The question addressed here is which share of Nb replaced by Hf yields a density of 9.7 g/cm³ for Nb2C (CdI2 type), within 0.2 g/cm³. It is answered by PBEsol calculations in the unnamed plane-wave code. Runs are possible at 0, 33.3, 50, 83.3 and 100 % only, and no other settings were considered.

The search is started at 0 %, which yields 7.9 g/cm³. With the first run placed at the extreme setting and its value too low, all remaining candidates lay on one side. Of these, 33.3 % was calculated next and yielded 9.8 g/cm³. This is within the tolerance of the target, 9.7 g/cm³, and the search was ended after two runs. The setting that would give exactly 9.7 g/cm³ is estimated by interpolation to be about 31.5 %.